I want the share of Si replaced by Ge at which Si (Ia-3) has a volume per atom of 21.780 Å³, to within 0.100 Å³. The runs are SevenNet-l3i5 calculations in SevenNet. My calculations are restricted to 0, 12.5, 50, 87.5 and 100 %, so the answer has to come from those runs.

At 0 % the first run gives 18.450 Å³. With the first run at an end of the range and its value too low, only settings on one side remain. I tried 12.5 % and got 18.916 Å³. A straight line through the last two runs reaches the target at about 89 %. The nearest available setting is 87.5 %, which gives 21.396 Å³. From a straight line through the last two runs the target should lie at about 99 %. At 100 %, the closest I can use, I get 21.997 Å³. I end the search without a match. 21.780 Å³ lies between the results for 87.5 % and 100 %, which are neighbours, yet both miss by more than the tolerance. 100 % comes nearest with 21.997 Å³. Interpolating linearly between them, I would expect 21.780 Å³ at about 95 %.